We want the pressure at which the lattice parameter a of TiSnS4 (P-3m1) comes to 3.517 Å, give or take 0.002 Å. Calculations with PBE+D3(BJ) in GPAW 26.7.0 should tell us. Keep in mind that the calculations can only be done at 0, 1, 2 and 3 GPa.

We start at 0 GPa and get 3.530 Å.

So far the result is too high. We know that pressure usually shortens the lattice parameters, so that points to 1 GPa as the next setting. It gives 3.516 Å.

That result is within the tolerance, which wraps up the search after two runs.

For the record, an interpolation between runs puts exactly 3.517 Å at about 0.93 GPa.